Searching among oxygen vacancies for a prescribed defect formation energy

The defect formation energy is to be calculated, candidate by candidate, for 10 oxygen vacancies until one matches 4.06 eV within 0.10 eV. All runs use PBEsol in Quantum ESPRESSO.

Below, each candidate is given with its maximum shift of a host atom from prior calculations.

| candidate | crystal structure | defect | max. shift of a host atom (Å) |
|---|---|---|---|
| Ti3WO8 | Cmmm | O vacancy (site 2 of 3), cell of 23 atoms | 0.343 |
| MgZn2O3 | P3m1 | O vacancy (site 1 of 6), cell of 35 atoms | 0.305 |
| MgZn2Cd3O6 | P3m1 | O vacancy (site 5 of 6), cell of 35 atoms | 0.331 |
| NiO | R-3m | O vacancy, cell of 27 atoms | 0.136 |
| SiO2 | C2 | O vacancy (site 5 of 5), cell of 35 atoms | 0.235 |
| LaYO3 | P3m1 | O vacancy (12-fold site), cell of 29 atoms | 0.087 |
| BaTi2As2O | P4/mmm | O vacancy, cell of 23 atoms | 0.065 |
| TiRuO4 | P-42_1m | O vacancy (next to 1 Ru and 2 Ti), cell of 23 atoms | 0.331 |
| SiGeO4 | Pc | O vacancy (site 4 of 4), cell of 23 atoms | 0.453 |
| LaYHf2O7 | Imma | O vacancy (site 3 of 4), cell of 43 atoms | 0.228 |

The choice of the next candidate follows a trend seen in earlier results for oxygen vacancies: a larger maximum shift of a host atom mostly accompanies a lower defect formation energy.

1. First, the O vacancy in LaYHf2O7 is calculated, yielding 5.65 eV.
2. To lower the result, the search moves to a larger maximum shift of a host atom with the O vacancy in Ti3WO8 (0.343 Å), which gives 5.55 eV.
3. Since the value lies above the target, we choose the O vacancy in SiGeO4, a crystal with a larger maximum shift of a host atom (0.453 Å). It returns 3.99 eV.

After three runs, this crystal is identified as the one sought.